This search runs through 15 crystals of four elements to find an effective hole mass of 2.23 mₑ, allowing 0.08 mₑ. Calculations with revPBE in GPAW are done for one crystal at a time. All structures had been relaxed with PBEsol before these calculations.

For each candidate, the band gap is already available from previous calculations.

```
candidate    structure  band gap (eV)
HfSi4GeN8           Pm           2.87
B4SbAs2P         P-42m           0.90
B6Sb2AsP3           Pm           0.57
Cd2GeSnO6           R3           0.85
ZrTi3S4O4           Cm           1.07
TiSnPb2O6         P4mm           1.73
Hf2TiSiO8        I-4m2           3.70
Li2HfPbSe4        Pmm2           0.45
Mg3Cd3Te5Se         Cm           1.32
AlGaSbP         P222_1           0.51
ZrTi3SO7            Cm           1.79
AlInCu2Te4         I-4           0.68
GaBPN             P3m1           0.57
AlGaInP3          P3m1           1.26
SrTi2PbO6         P4mm           1.96
```

The choice is guided by earlier results for crystals of four elements. In these, a larger band gap mostly accompanies a larger effective hole mass.

The calculation for Cd2GeSnO6, the first candidate, yields 2.06 mₑ. The value lies below the target. Next comes ZrTi3S4O4, which has a larger band gap, namely 1.07 eV, and gives 2.25 mₑ. The target was 2.23 mₑ. This crystal meets it within the tolerance, so the search stops here.